# Target electron affinity within films that contain hydrogen: candidate search

Among 12 films that contain hydrogen, one with an electron affinity of 2.0 eV within 0.1 eV is searched for. Each candidate is calculated in turn with r2SCAN using VASP. The calculations were based on structures previously relaxed with PBEsol. For each candidate, the band gap from previous calculations is shown in the table below.

<table>
<tr><th>candidate</th><th>crystal structure</th><th>film</th><th>band gap (eV)</th></tr>
<tr><td>NaHO(010)</td><td>P2_1/m</td><td>8.4 Å</td><td>3.31</td></tr>
<tr><td>Li4HN(001)</td><td>–</td><td>10 Å, Li at the surface</td><td>1.20</td></tr>
<tr><td>PbHCl(11-20)</td><td>P6_3/mmc</td><td>5.9 Å</td><td>0.99</td></tr>
<tr><td>AlH3(010)</td><td>Pnnm</td><td>3.7 Å</td><td>3.83</td></tr>
<tr><td>CaH2(110)</td><td>fluorite</td><td>11.4 Å</td><td>1.18</td></tr>
<tr><td>CsHF2(100)</td><td>I4/mcm</td><td>6.1 Å</td><td>7.32</td></tr>
<tr><td>YbH2(110)</td><td>Pnma</td><td>8.9 Å</td><td>3.48</td></tr>
<tr><td>Ba2PtH6(110)</td><td>Cmce</td><td>8.2 Å</td><td>2.34</td></tr>
<tr><td>Rb2CaH4(001)</td><td>–</td><td>15 Å, H at the surface</td><td>3.69</td></tr>
<tr><td>Si2Ge2H(010)</td><td>–</td><td>13 Å, H-capped, H at the surface</td><td>0.70</td></tr>
<tr><td>BaHCl(100)</td><td>–</td><td>9 Å, Ba at the surface</td><td>4.09</td></tr>
<tr><td>KHS(110)</td><td>P2_1/m</td><td>9.5 Å</td><td>3.87</td></tr>
</table>

The choice is guided by a trend seen in earlier results for films that contain hydrogen: as the band gap rises, the electron affinity mostly falls.

Ba2PtH6(110) is calculated first, giving 1.5 eV. Since the value is too low, Li4HN(001) is calculated next for its smaller band gap of 1.20 eV. The result is 1.2 eV. The result for Li4HN(001) moved away from the target, against the rule of thumb, so the band gap is not all that counts. The search is continued. Since the value is too low, Si2Ge2H(010) is calculated next for its smaller band gap of 0.70 eV. The result is 3.8 eV. From a straight line through the two latest results, a band gap of about 1.05 eV is expected. Of the remaining crystals, PbHCl(11-20) (0.99 eV) is nearest, giving 3.3 eV. Too high. A larger band gap is chosen next, that of CaH2(110) (1.18 eV), which yields 2.0 eV. This crystal is therefore the one that was sought, and the search ends.